This study identifies, by calculation, the strain along [100] under uniaxial stress required for the density of ZrHfCN (Cm) to equal 10.44 g/cm³ within 0.01 g/cm³. All runs use LDA as implemented in Quantum ESPRESSO. No settings other than -1.6, -0.8, 0, +0.8 and +1.6 % were included in the calculations.

The search begins at +0.8 %, where the value is 10.35 g/cm³.

The result to date is too low. It is established that stretching a crystal usually lowers its density, so the search continues with 0 %, for which a value of 10.39 g/cm³ is obtained.

From a linear estimate through the last two points, the target should lie at roughly −1.00 %. At −0.8 %, the closest available setting, we obtain 10.44 g/cm³.

Agreement with 10.44 g/cm³ is thus achieved within the tolerance, concluding the search after three runs.